Take 11 crystals that contain antimony. We look for an elastic constant C33 of 81 GPa, with a tolerance of 3 GPa. We calculate one crystal after another with PBEsol in CP2K 2026.2. First, the known values. Earlier calculations give each candidate's volume per atom, as listed here.

| candidate | structure | volume per atom (Å³) |
|---|---|---|
| Bi2SbTe3 | P-3m1 | 32.599 |
| BaPd2SbP | P4mm | 23.102 |
| Pb2SbCl | P3m1 | 37.020 |
| LiSb | P4/mmm | 21.626 |
| Pb2SbBr | P3m1 | 38.765 |
| Al4SbAs3 | I-42m | 24.999 |
| BaSr3Sb2O | I4mm | 31.920 |
| Al2SbAs | P-4m2 | 26.679 |
| CdGeSbN | P3m1 | 22.343 |
| LiSbSe2 | I4_1/amd | 23.181 |
| SnSb2O6 | P-31m | 14.928 |

Among crystals that contain antimony, earlier results link the two properties. A larger volume per atom mostly comes with a lower elastic constant C33. That guides the next choice. We calculate Bi2SbTe3 first and get 48 GPa. That is too low. So we want a crystal whose volume per atom is smaller. We take LiSbSe2, with a volume per atom of 23.181 Å³. It gives 82 GPa. That result falls inside the tolerance. The search ends here with this crystal, after two runs.